The aim is to find, among 12 crystals of space group I-42m that contain selenium, a crystal whose minimum direct gap is 1.215 eV to within 0.090 eV. Candidates were calculated one after another using HSE06 in VASP 6.6.1.

Earlier calculations provide the formation energy for every candidate, as given in the following table.

| candidate | formation energy (eV/atom) |
|---|---|
| LiMg2AlSe4 | -1.3299 |
| AlCd2AgSe4 | -0.7684 |
| Cu2HgSiSe4 | -0.4254 |
| InCd2AgSe4 | -0.6569 |
| Mg2ZnCdSe4 | -1.1086 |
| AgAu2PSe4 | -0.0495 |
| InCd2AuSe4 | -0.5736 |
| NaInCd2Se4 | -0.8445 |
| Al4SeCN2 | -0.8309 |
| Mg2AlAgSe4 | -1.1016 |
| LiInCd2Se4 | -0.8863 |
| Li2AgPSe4 | -0.6585 |

Within crystals of space group I-42m that contain selenium, the formation energy and the minimum direct gap have mostly moved in opposite directions in earlier results, those with a higher formation energy having a smaller minimum direct gap. The next candidate is chosen accordingly.

The value obtained for AgAu2PSe4, the starting candidate, is 0.418 eV.

The next candidate is Cu2HgSiSe4, selected for its lower formation energy of -0.4254 eV/atom, since the previous value was too low. Its result is 1.030 eV.

Linear estimate from the last two points: target at a formation energy of about -0.5390 eV/atom. Closest remaining candidate: InCd2AuSe4, at -0.5736 eV/atom. Result: 0.623 eV.

Contrary to the rule of thumb, the result for InCd2AuSe4 moved away from the target, so the formation energy is evidently not the only factor. The search continues. To raise the result, a candidate with a lower formation energy is needed. AlCd2AgSe4, at -0.7684 eV/atom, gives 1.861 eV.

Linear estimate from the last two results: a formation energy of about -0.6668 eV/atom. The closest remaining candidate is Li2AgPSe4, at -0.6585 eV/atom. It gives 2.743 eV.

Against the rule of thumb, Li2AgPSe4 takes the result further from the target. This indicates that the formation energy does not account for everything, and the search is continued. To lower the result, a candidate with a higher formation energy is needed. InCd2AgSe4, at -0.6569 eV/atom, gives 1.202 eV.

Since the value is within the tolerance, this crystal is identified as the one sought, and no further candidates need to be examined.